At which pressure does H2SeO3 (P1) reach a lattice parameter a of 3.940 Å, within 0.030 Å? I worked this out with PET-MAD-S 1.6+D3(BJ) calculations in UPET. Only 0, 2, 4 and 6 GPa are available as settings for these runs.

At 0 GPa, the first result was 4.467 Å.

With the current value too high, and given that pressure usually shortens the lattice parameters, the sensible next step was 4 GPa. It produced 3.944 Å.

With that, the target of 3.940 Å is met within the tolerance, and the search is done.